**A crystal with a given mean nearest-neighbour distance among crystals of space group P-4m2**

Which of 10 crystals of space group P-4m2 has a mean nearest-neighbour distance of 1.9509 Å, within 0.0300 Å? The mean nearest-neighbour distance is calculated one candidate at a time with WC in SIESTA. The table below gives the known mean atomic mass for each candidate.

```
candidate  mean atomic mass (u)
InAlSb2                   96.33
In4Sb3As                 112.44
BiVO4                     53.99
In4Sb3P                  106.94
MgCdSe2                   73.66
SiGe3                     61.49
YGaN2                     46.66
In4Sb3N                  104.82
GeSnC2                    53.84
ZrGeO4                    37.98
```

Earlier results for crystals of space group P-4m2 show that those with a higher mean atomic mass mostly have a larger mean nearest-neighbour distance. This guides the choice.

In4Sb3As is calculated first. The mean nearest-neighbour distance is 2.7731 Å. The value is above the target, so we pick a lower mean atomic mass. YGaN2 has 46.66 u and gives 2.0783 Å. To bring the value down, a crystal with a lower mean atomic mass is chosen. This is ZrGeO4 (37.98 u), which gives 1.9661 Å. This meets the target of 1.9509 Å. The search ends here.